**Mean nearest-neighbour distance of Zn4TeSe2S (Pm) versus biaxial strain in the (010) plane: search for a target value**

Runs with PBEsol in VASP determine at which biaxial strain in the (010) plane the mean nearest-neighbour distance of Zn4TeSe2S (Pm) comes to 2.4184 Å, within 0.0020 Å. Only the settings -1.5, -0.75, 0, +0.75 and +1.5 % are accessible to the calculations.

At +1.5 %, the first run yields 2.4279 Å. The current value is too high, and stretching a crystal usually moves its atoms apart. The search therefore moves to 0 %, which yields 2.4108 Å. The last two runs, joined by a straight line, point to about +0.67 %. The nearest setting, +0.75 %, gives 2.4196 Å. The result is within tolerance, which ends the search after three runs.

Summary of all runs in order of execution:

| strain (%) | mean nearest-neighbour distance (Å) |
|---|---|
| 1.5 | 2.4279 |
| 0 | 2.4108 |
| 0.75 | 2.4196 |